LaS (rock salt): reaching a target mean nearest-neighbour distance by varying the share of La replaced by Sc

At which share of La replaced by Sc does the mean nearest-neighbour distance of LaS (rock salt) reach 2.9112 Å, within 0.0200 Å? We answer this with calculations using PBEsol in VASP. Only a fixed set of settings is available. These are 0, 33.3, 66.7 and 100 %.

At 100 %, the first run gives 2.5757 Å. The first run used the setting at one end of the range, and its result was too low. Only settings on one side of it are left. The next run uses 66.7 %. It gives 2.6111 Å. The last step went the right way but not far enough. So we go further, to 33.3 %. It gives 2.7327 Å. The result moved toward the target and stopped short. The next setting is 0 %, further on. It yields 2.9015 Å. The value lies within the tolerance. We stop after four runs.